Finding the biaxial strain in the (001) plane at which ZrZnAgC2 (I-4m2) reaches a set mean nearest-neighbour distance

Target: a mean nearest-neighbour distance of 2.0857 Å for ZrZnAgC2 (I-4m2), with a tolerance of 0.0005 Å. The setting to vary is the biaxial strain in the (001) plane, and the calculations use PET-OMAD-S in UPET. Only the settings -2.4, -1.6, -0.8 and 0 % are available, so the search is limited to these values.

At 0 %, the first result is 2.0891 Å. The current value is too high. From physics, stretching a crystal usually moves its atoms apart. That points us to −0.8 %, and the run gives 2.0858 Å. This meets the target of 2.0857 Å within the tolerance. The search is complete.